# Al8BC5 (R-3m): strain along [0001] under uniaxial stress needed for a chosen transverse strain

Target: a transverse strain of 0.10 % for Al8BC5 (R-3m), within 0.02 %, to be reached by adjusting the strain along [0001] under uniaxial stress. Runs use PET-OMat-S in UPET. The settings open to us are limited to -1.6, -0.8, +0.8 and +1.6 %.

Starting at -1.6 %: 0.26 %.

A crystal that is stretched in one direction usually shrinks across it. With the current value too high, that points to +0.8 %, which gives -0.09 %.

A straight line through the last two runs reaches the target at about -0.50 %. The nearest available setting is -0.8 %, which gives 0.11 %.

Target reached within the tolerance after three runs, so no further runs are needed.